At what thickness of a film with (100) faces does the work function of BaAl4 (I4/mmm) reach 3.498 eV, within 0.009 eV? Calculations with PBEsol in Quantum ESPRESSO answer this. Only 6.8, 9, 11.3 and 13.6 Å are open to calculation.

At 11.3 Å, the result is 3.518 eV.

That is too high. One run does not show which way to go, so we try 13.6 Å. This gives 3.492 eV. That is within the tolerance, so no further run is needed. Total: two runs.